Calculations with PBE+U in VASP 6.6.1 are used to find, among 13 crystals of space group R-3m that contain carbon, a crystal with a net spin moment per atom of 2.305 μB, within 0.080 μB. The candidates are treated one at a time.

The volume per atom of each candidate is known from earlier calculations and is listed in the following table.

| candidate | volume per atom (Å³) |
|---|---|
| GdRu12C6 | 12.2 |
| Eu2Fe17C3 | 12.5 |
| Eu2Al2Fe15C3 | 12.6 |
| Gd2Fe17C3 | 12.3 |
| Eu5Mn2C6 | 19.6 |
| Gd2Ga2Rh15C3 | 15.0 |
| Gd2Mn17C3 | 12.1 |
| Eu3Pt7C2 | 17.4 |
| EuFe6Co6C6 | 9.7 |
| Eu2Mn15Ga2C3 | 12.8 |
| Eu5Co2C6 | 17.6 |
| GdCo12C6 | 9.5 |
| Eu3Pd7C2 | 17.6 |

The choice of candidates draws on earlier results for crystals of space group R-3m that contain carbon, which indicate that a larger volume per atom mostly goes together with a larger net spin moment per atom.

1. Starting with GdRu12C6, the calculated net spin moment per atom is 0.369 μB.
2. To raise the result, a candidate with a larger volume per atom is selected, namely Eu5Mn2C6 (19.6 Å³). It yields 2.323 μB.

As this value is within the tolerance of the target, the search is concluded, and this crystal is the one sought.